Finding the strain along [111] under uniaxial stress that gives C (diamond) the wanted Young's modulus

Goal: find the strain along [111] under uniaxial stress at which C (diamond) has a Young's modulus of 1108.46 GPa, give or take 6.00 GPa. Method: PBEsol in Quantum ESPRESSO. For this check, the available settings are -2.4, -1.2, 0, +1.2 and +2.4 %, so the answer has to come from one of those.

At +2.4 % the result is 1082.85 GPa. First run: an extreme setting, and the value is too low. There is nothing further out in that direction, so the search moves the other way. 0 % gives 1140.45 GPa. Drawing a straight line through the last two results puts the target near +1.3 %. I ran the nearest setting, +1.2 %, and got 1112.20 GPa. Good enough. The search ends here, after three runs in total.